Tuning the lattice parameter c of ZnSiN2 (R-3m) by share of Si replaced by Ge

The aim was to find the share of Si replaced by Ge at which ZnSiN2 (R-3m) attained a lattice parameter c of 14.812 Å within 0.009 Å. Calculations were performed with LDA in CP2K. Only the settings 0, 33.3, 66.7 and 100 % were available for the calculations.

The first run, at 0 %, gave 14.796 Å. Since the opening run at an outermost setting fell short of the target, the search continued on the one remaining side, with 33.3 %, which yielded 14.839 Å. No setting satisfied the tolerance. The target of 14.812 Å fell between the results for 0 % and 33.3 %, which are neighbours among the available settings. 0 % gave the nearest value, 14.796 Å. A straight-line interpolation between the two results reached the target at about 12 %.